The aim is to find, among 14 crystals that contain mercury, a crystal whose elastic constant C12 is 36.1 GPa to within 2.0 GPa. Each candidate is calculated in turn with r2SCAN+rVV10 using VASP. Here are the values of volume per atom for the candidates, all from earlier calculations:

\begin{tabular}{lrr}
\hline
candidate & structure & volume per atom (Å³) \\
\hline
HgO & P3\_221 & 16.09 \\
HgSe & wurtzite & 29.27 \\
HgCdTe2 & P4/mmm & 27.81 \\
HgCl & I4/mmm & 26.95 \\
ZrHg3 & Cu3Au type & 21.26 \\
HgPd3 & Cu3Au type & 16.02 \\
MgCdHgS3 & P3m1 & 24.42 \\
MgCdHgSe3 & P3m1 & 27.90 \\
HgTe & wurtzite & 35.01 \\
Ag3Hg & Cu3Au type & 18.03 \\
HgPbTe2 & P4/mmm & 31.14 \\
Hg2Sn & antifluorite & 27.64 \\
HgF2 & fluorite & 14.18 \\
HgS & zinc blende & 25.81 \\
\hline
\end{tabular}

In earlier results for crystals that contain mercury, those with a larger volume per atom have mostly had a lower elastic constant C12, and this guides the choice here.

The search begins with Hg2Sn, for which the elastic constant C12 is 43.3 GPa.

As the result lies above the target, the search continues with HgSe, where the volume per atom is larger at 29.27 Å³, and obtains 47.6 GPa.

For HgSe the value went the wrong way despite the rule of thumb, which shows that the volume per atom alone does not decide the outcome. Even so, the search goes on. Being too high, this calls for a candidate with a volume per atom that is larger. HgPbTe2, at 31.14 Å³, gives 45.5 GPa.

The result is too high, so a crystal whose volume per atom is larger comes next. That is HgTe (35.01 Å³), which gives 37.0 GPa.

Since this meets the target value 36.1 GPa, the search is finished.